**Matching the transverse strain of CsCl (rock salt) to a goal through the strain along [111] under uniaxial stress**

At what strain along [111] under uniaxial stress does the transverse strain of CsCl (rock salt) come to −0.36 %, within 0.04 %? Calculations with PBEsol in Quantum ESPRESSO 7.5 answer this. The available settings are limited to -1, -0.5, +0.5 and +1 %.

We start at −1 % and get 0.38 %. Our current value is too high, and a crystal that is stretched in one direction usually shrinks across it. The search therefore moves to −0.5 %, which gives 0.19 %. A linear estimate from the last two runs points to about +0.95 %. The nearest setting we can use is +1 %, and it gives −0.38 %. This lies within the tolerance around the target of −0.36 %, and the search stops after three runs.